**Selecting one of the crystals that contain aluminium by its transverse speed of sound**

The search covers 10 crystals that contain aluminium. Target: a transverse speed of sound of 2.232 km/s, within 0.080 km/s. Each run is one LDA calculation in the unnamed plane-wave code for one candidate.

The table lists the mean nearest-neighbour distance for each candidate. These values come from earlier calculations.

| candidate | structure | mean nearest-neighbour distance (Å) |
|---|---|---|
| ScAlGa2S6 | R3 | 2.3672 |
| AlAs | wurtzite | 2.4348 |
| ScAlGa2O6 | R3 | 1.9058 |
| MnAlNiIr | Pmmm | 2.5303 |
| AlGa2InO6 | R3 | 1.9123 |
| AlRu2Mo | Heusler | 2.6050 |
| Al2AsP | R3m | 2.3750 |
| ScAl2InN4 | Pmmm | 2.1352 |
| Al3Cd | P-6m2 | 2.8231 |
| ScAlGa2Se6 | R3 | 2.5035 |

We use a trend from earlier results. In crystals that contain aluminium, the transverse speed of sound is mostly lower when the mean nearest-neighbour distance is larger.

First candidate: AlRu2Mo. Result: 3.180 km/s. The result is above the target. Next: a crystal with a larger mean nearest-neighbour distance, namely Al3Cd (2.8231 Å). Result: 2.282 km/s. So the search ends with this crystal, close enough to 2.232 km/s.